Task: among 12 crystals of four elements, find one whose maximum zone-centre phonon frequency without LO shift is 303.0 cm⁻¹, within 20.0 cm⁻¹. Candidates are computed one after another. We use PBEsol in the unnamed code.

The mean nearest-neighbour distances below are taken from earlier calculations, one per candidate.

| candidate | structure | mean nearest-neighbour distance (Å) |
|---|---|---|
| YNbCd2O6 | Fm-3m | 2.17 |
| Zn3CdSeS3 | R3m | 2.37 |
| ZrTi2NbN4 | R3m | 2.15 |
| Zr2TaWN2 | P4mm | 2.21 |
| Au2HgSiSe4 | I-42m | 2.43 |
| GaSbAsN | Pmm2 | 2.21 |
| Ca2TiSnO6 | Pmm2 | 2.01 |
| In3SbAsP | Cm | 2.61 |
| YAlAsN | P3m1 | 2.12 |
| BaSr2Ti3O9 | P-3m1 | 2.12 |
| HfSi4GeN8 | Pm | 1.76 |
| K2NbRuO6 | Fm-3m | 2.10 |

Among crystals of four elements, a larger mean nearest-neighbour distance mostly goes with a lower maximum zone-centre phonon frequency without LO shift. Earlier results show this. We use it to pick the next candidate.

The first calculation is for YAlAsN. It yields 645.6 cm⁻¹. The result lies above the target. So we move to a larger mean nearest-neighbour distance. Au2HgSiSe4, with 2.43 Å, gives 369.1 cm⁻¹. Too high. The next candidate needs a larger mean nearest-neighbour distance. We take In3SbAsP, at 2.61 Å. The result is 303.3 cm⁻¹. In3SbAsP gives 303.3 cm⁻¹, which meets the target. The answer is In3SbAsP, after three runs.